### Finding a crystal with a given mean nearest-neighbour distance among crystals that contain titanium

Using PBEsol in SIESTA 5.4.2, we look for a crystal with a mean nearest-neighbour distance of 1.9950 Å, within 0.0200 Å, among 9 crystals that contain titanium. The candidates are calculated one by one. Before starting, here is the mean atomic mass of every candidate:

| candidate | mean atomic mass (u) |
|---|---|
| CaTiO3 (I4/mcm) | 27.19 |
| TiAlN2 (P-4m2) | 25.72 |
| TiNi (P4/mmm) | 53.28 |
| TiNb2MoN4 (P-3m1) | 48.21 |
| Ba2HfTiO6 (Pmm2) | 59.70 |
| Ti4NbN5 (C2/m) | 35.44 |
| TiAlCN (P3m1) | 25.22 |
| TiAlAg2 (P4/mmm) | 72.65 |
| Ti2SiN (P6_3/mmc) | 34.46 |

For crystals that contain titanium, a higher mean atomic mass mostly goes with a larger mean nearest-neighbour distance, according to earlier results. This helps us decide which candidate to try. First we calculate Ti2SiN and obtain 2.2172 Å. The result is above the target. We therefore pick a crystal with a lower mean atomic mass, TiAlCN (25.22 u), and get 2.0053 Å. That meets the target of 1.9950 Å within the tolerance, so this is the crystal we wanted.